# A prescribed refractive index at 589 nm for WSi2 (P6_222) and the strain along [0001] under uniaxial stress required to reach it

For WSi2 (P6_222), the strain along [0001] under uniaxial stress is sought at which the refractive index at 589 nm amounts to 6.17, with a tolerance of 0.01. Calculations with SCAN in VASP 6.6.1 serve to find it. The settings open to calculation are restricted to -1, 0, +1 and +2 %.

A first calculation is made at 0 %, giving 5.98. The result lies below the target, and one run does not indicate the direction of change. A second run is therefore made at +2 %, giving 6.16. The tolerance is thereby met, and no further runs are needed.